One candidate at a time, PET-OMAD-S runs in UPET look for a crystal among 13 crystals of space group Cm with a transverse speed of sound of 2.76 km/s, within 0.06 km/s.

The table lists the mean nearest-neighbour distance of each candidate, as known from earlier calculations.

\begin{tabular}{lr}
\hline
candidate & mean nearest-neighbour distance (Å) \\
\hline
Mg2Zn4Te3S3 & 2.4361 \\
AlGa6As5N2 & 2.1896 \\
Al5InSb5As & 2.6132 \\
Al3In2Sb2P3 & 2.4685 \\
Al4Ga4P7N & 2.2499 \\
YSc2AlN4 & 2.1465 \\
Mg3CdTe4 & 2.7884 \\
AlGaIn2Sb3As & 2.6081 \\
GaIn4As5 & 2.5653 \\
TaSi3Ge2C2 & 2.0351 \\
ZrSi5Ge5C & 2.2439 \\
VGaC2 & 1.9018 \\
Al2GaAs2P & 2.3952 \\
\hline
\end{tabular}

Since a larger mean nearest-neighbour distance has mostly meant a lower transverse speed of sound for crystals of space group Cm in earlier results, the next candidate is picked by its mean nearest-neighbour distance.

First up is Mg3CdTe4, at 1.65 km/s. The result is too low. Next comes Al3In2Sb2P3, whose mean nearest-neighbour distance is smaller (2.4685 Å). It gives 2.68 km/s. A straight line through the last two results puts the target at a mean nearest-neighbour distance of about 2.4437 Å. Of those left, Mg2Zn4Te3S3 comes nearest (2.4361 Å) and gives 2.15 km/s. Mg2Zn4Te3S3 breaks the rule of thumb and moves away from the target. Since mean nearest-neighbour distance is not all that counts, the search goes on. Since the result falls short of the target, the next candidate is chosen with a smaller mean nearest-neighbour distance. This is ZrSi5Ge5C, with a mean nearest-neighbour distance of 2.2439 Å, and its calculation yields 2.76 km/s. This crystal is the one the search was looking for.